Using the unnamed code with PBE, 15 crystals of space group Pmn2_1 are screened one at a time for a maximum zone-centre phonon frequency without LO shift of 331 cm⁻¹, within 30 cm⁻¹. Known values of the volume per atom, from earlier calculations, are as follows.

```
candidate   volume per atom (Å³)
ZrHfCN                    12.415
TiWO5                     13.538
MgAg2SiS4                 22.104
NiPdSi2                   13.712
HgCdTe2                   36.556
CdSO4                     13.060
HfTiNi2Sn2                18.375
Li2MgSiS4                 20.505
GaInP2                    23.517
CdHgS2                    26.442
NiPdGe2                   15.241
TaVO5                     13.328
Ti2NiIrGe2                14.858
NiRu5                     13.378
LiAgH2                    10.680
```

Within crystals of space group Pmn2_1, the volume per atom and the maximum zone-centre phonon frequency without LO shift have tended to move in opposite directions: those with a larger volume per atom mostly have a lower maximum zone-centre phonon frequency without LO shift. This informs the choice. TiWO5 was calculated first and gives 956 cm⁻¹. The value is above target. A larger volume per atom should help, so CdHgS2 (volume per atom 26.442 Å³) was run next and gives 269 cm⁻¹. Drawing a straight line through the last two points places the target near a volume per atom of 25.277 Å³. GaInP2 (23.517 Å³) is nearest among those left and gives 351 cm⁻¹. This is the crystal the search was looking for, so it ends here.